# Search among crystals that contain nickel for a target maximum atomic spin moment

This section looks for a maximum atomic spin moment of 1.939 μB among 11 crystals that contain nickel, with a tolerance of 0.070 μB. Calculations use PBEsol in the unnamed code and are done one by one. For each candidate, the density of states near the Fermi level from earlier calculations is shown in the table.

| candidate | DOS within 0.2 eV of the Fermi level (states/eV per atom) |
|---|---|
| MnNi2Sn (Heusler) | 0.66 |
| FeCo2Ni3 (P4mm) | 1.09 |
| MnGaNi2 (I4/mmm) | 0.45 |
| Fe5CoNi2 (Cmm2) | 1.03 |
| Co3Ni2Ru (P3m1) | 1.14 |
| Co2Ni5Pt (P4/mmm) | 1.44 |
| CoNi3Pd4 (R3m) | 1.44 |
| CoNi2O3 (Immm) | 1.22 |
| Fe2CoNi5 (Pmmm) | 0.65 |
| MnGaNiRh (Pmmm) | 0.41 |
| Al3Co3Ni2 (P4mm) | 0.96 |

Earlier results for crystals that contain nickel show that those with a higher density of states near the Fermi level mostly have a smaller maximum atomic spin moment. This guides the choice.

A first calculation on MnNi2Sn gives 3.411 μB. To bring the value down, a crystal with a higher density of states near the Fermi level is chosen. This is CoNi3Pd4 (1.44 states/eV per atom), which gives 1.941 μB. This crystal matches the target. No further candidates are needed.